**Which biaxial strain in the (100) plane sets the strain normal to the plane of ZrTiTe4 (P2/m) to a given value**

Calculations with r2SCAN+D3(BJ) in VASP 6.6.1 were used to find the biaxial strain in the (100) plane at which the strain normal to the plane of ZrTiTe4 (P2/m) is 0.7 %, within 0.2 %. There are no runs outside -2.4, -1.2, +1.2 and +2.4 %, so intermediate settings cannot be checked.

I began at -2.4 % and got 1.7 %.

Current result: too high. A crystal that is stretched in a plane usually gets thinner across it, so the correction points one way, and -1.2 % is the next run. It gives 0.7 %. That is close enough to 0.7 % to be within the tolerance, so no further runs are needed.